The target is a band gap of 3.214 eV ± 0.020 eV for Al2InN3 (P-3m1). The biaxial strain in the (0001) plane is varied and each setting is evaluated with HSE06@PBE in GPAW 26.7.0. Crystal structures were relaxed beforehand with PBE. Calculations are available only at the following settings: -2, -1, 0, +1 and +2 %.

The search starts at 0 %, giving 3.586 eV.

This is above the target. A second run at -1 % establishes the direction and gives 3.662 eV.

The change was in the wrong direction. Reversing to +1 % gives 3.409 eV.

From a straight line through the last two runs, the target lies at about +2.5 %. The run at +2 %, the closest available setting, gives 3.215 eV.

With this result inside the tolerance, the search concludes after four runs.

All runs described above are listed below in the order performed.

```
strain (%),band gap (eV)
0,3.586
-1,3.662
1,3.409
2,3.215
```